Worked example: finding the thickness of a film with (11-20) faces at which InSb (wurtzite) reaches a chosen ionisation energy

The task: find the thickness of a film with (11-20) faces at which InSb (wurtzite) has an ionisation energy of 4.990 eV, give or take 0.020 eV. Each trial is a PBE calculation run in GPAW. For this exercise, a calculation can be done at 4.7, 7, 9.4 and 11.7 Å, but not in between or beyond these values.

Our first try is at 7 Å, and it comes out at 4.916 eV.

We are below the target and need a second point to find the direction. At 9.4 Å, the result is 4.779 eV.

That step was in the wrong direction, so we try 4.7 Å instead. It gives 4.999 eV.

That is within the tolerance of the target, so no further runs are needed.

All of the runs so far are collected in the following table, listed in the order they were made.

\begin{tabular}{lr}
\hline
thickness (Å) & ionisation energy (eV) \\
\hline
7 & 4.916 \\
9.4 & 4.779 \\
4.7 & 4.999 \\
\hline
\end{tabular}